At which strain along [001] under uniaxial stress does SrLi2Ta2O7 (I4/mmm) reach an effective hole mass of 1.67 mₑ, within 0.01 mₑ? This is answered with PBE calculations in CP2K. Only the settings -1.5, 0, +1.5 and +3 % are available for calculation.

Starting at 0 %, the result is 1.57 mₑ.

This value is too low. One run does not show which way to move, so a second run is made at +3 %. It gives 1.67 mₑ.

This result matches the target of 1.67 mₑ within the tolerance. The search ends here, after two runs.